For Al2Ga3InN6 (P3m1), runs with PBEsol in VASP search for the biaxial strain in the (11-20) plane that brings the volume per atom to 11.55 Å³, within 0.02 Å³. Sampling is restricted to -1, 0, +1 and +2 %, with nothing in between.

First run: 0 %, giving 11.71 Å³.

It is known that stretching a crystal usually gives it more volume. With the current value too high, that points to -1 %, and the run there gives 11.56 Å³.

This falls within the tolerance, so the search for 11.55 Å³ ends with two runs.